Which of 12 crystals that contain zinc has a band gap of 1.8 eV, within 0.1 eV? We calculate the band gap for one candidate at a time, with HSE06@PBE in GPAW. We take the structures as relaxed with r2SCAN.

The mean atomic mass needs no new calculation. The table shows it for each candidate.

| candidate | structure | mean atomic mass (u) |
|---|---|---|
| ZnO | wurtzite | 41 |
| Zn3CdSeS3 | Amm2 | 60 |
| Zn2HgTe3 | P3m1 | 119 |
| MgZnIn2Si2N6 | P1 | 38 |
| Mg6ZnCdO8 | P2/m | 28 |
| RbZnCO3F | P-6m2 | 33 |
| ZnSnO2 | Imma | 54 |
| Zn2CdTe3 | Cmc2_1 | 104 |
| Mg3Zn3Se4S2 | Pmn2_1 | 54 |
| ZnP4 | P4_12_12 | 38 |
| Mg3ZnSi2Ge2O12 | P1 | 27 |
| Ca2ZnN2 | I4/mmm | 35 |

Earlier results for crystals that contain zinc show that those with a higher mean atomic mass mostly have a smaller band gap. We use this to guide the choice.

First we calculate Mg6ZnCdO8. We get 4.4 eV. Above the target. Next comes Zn2HgTe3, with a higher mean atomic mass of 119 u. It gives 1.0 eV. A straight line through the last two results puts the target at a mean atomic mass of about 98 u. Zn2CdTe3 comes nearest among those left, with 104 u. It gives 1.8 eV. This crystal meets the target. No further calculation is needed.